# Pressure and the volume per atom of ScSb (rock salt)

At which pressure does the volume per atom of ScSb (rock salt) come to 24.463 Å³, within a tolerance of 0.100 Å³? This is established through calculations with MACE-MPA-0 using MACE. The set of permitted settings comprises 0, 1.5, 3 and 6 GPa and nothing beyond these.

The starting point is 6 GPa, which gives 23.638 Å³. The result so far is too low. The relation that pressure lowers the volume per atom determines the side on which the search continues, and the calculation at 1.5 GPa yields 25.011 Å³. A straight line through the last two runs reaches the target at about 3.3 GPa. The nearest available setting is 3 GPa, which gives 24.512 Å³. This value lies within the tolerance, and the search concludes.